Matching a desired volume per atom within a set of crystals that contain vanadium

Our question is which of 10 crystals that contain vanadium has a volume per atom equal to 14.1 Å³, within a tolerance of 0.4 Å³. We answer it by calculating one candidate at a time, with PBE in VASP 6.6.1. The table below gives the mean atomic mass of each candidate, which is known in advance.

| candidate | structure | mean atomic mass (u) |
|---|---|---|
| Ta2VB6 | R-3m | 53.08 |
| V3CN2 | P-3m1 | 32.14 |
| TiVO4 | P-42_1m | 27.13 |
| V7Cr2Ni6 | P2/m | 54.18 |
| VIrO4 | P-42_1m | 51.19 |
| Hf3V6W4As | P6_3/mmc | 117.96 |
| V4SeS7 | R3m | 42.26 |
| VPb3N3 | Cmcm | 102.08 |
| V3PbC | Pm-3m | 74.41 |
| TaVCN | Pmm2 | 64.48 |

To choose among the candidates, we can draw on earlier results for crystals that contain vanadium. In these, crystals with a higher mean atomic mass mostly have a larger volume per atom. The first candidate is Hf3V6W4As, with a calculated volume per atom of 17.3 Å³. This is too high, so we next choose a crystal with a lower mean atomic mass: VPb3N3, whose mean atomic mass is 102.08 u. It gives 19.1 Å³. Contrary to the rule of thumb, VPb3N3 moves the result away from the target. We should keep in mind that other factors besides the mean atomic mass play a part. We are above the target, so we look for a lower mean atomic mass. The choice falls on TaVCN, with 64.48 u, which gives 10.2 Å³. Assuming a straight line through the two most recent points, the target should correspond to a mean atomic mass of about 80.96 u. We therefore calculate V3PbC, whose mean atomic mass of 74.41 u is closest, and obtain 13.8 Å³. Since the value lies within the tolerance, this is the crystal we set out to find. In total the search required four runs.